This search goes through 10 antimony-doped crystals looking for a substitution energy of 0.702 eV, within 0.100 eV. We run LDA in the unnamed plane-wave code on one candidate at a time. We already have the change in volume per atom for all candidates from earlier work, as follows.

| candidate | crystal structure | defect | change in volume (%) |
|---|---|---|---|
| CdPbTe2 | R-3m | Sb-doped, cell of 28 atoms | -0.528 |
| TaNbC2 | P-6m2 | Sb-doped, cell of 36 atoms | 1.276 |
| W2Se3S | P3m1 | Sb-doped, cell of 24 atoms | 1.010 |
| Mg3Cd5Te6Se2 | R3m | Sb-doped, cell of 48 atoms | -0.184 |
| Ga2BiAs | R3m | Sb-doped, cell of 52 atoms | 0.794 |
| Nb2CN | R-3m | Sb-doped, cell of 28 atoms | 1.761 |
| PtSn2 | fluorite | Sb-doped, cell of 24 atoms | 0.328 |
| Si4GeSn3 | P-43m | Sb-doped, cell of 32 atoms | 1.837 |
| Mg4P2Se | P4/mmm | Sb-doped, cell of 28 atoms | 2.337 |
| Mg5CdTe6 | C2 | Sb-doped, cell of 36 atoms | 1.182 |

Among antimony-doped crystals, a larger change in volume per atom has mostly gone with a higher substitution energy in earlier results, so that is our guide here. The first candidate is Sb-doped Mg3Cd5Te6Se2, and it gives 1.645 eV. To bring the value down to the target, we chose a crystal with a smaller change in volume per atom, namely Sb-doped CdPbTe2 at -0.528 %. The result is 0.664 eV. So this is the crystal we were looking for, and the search ends after two runs.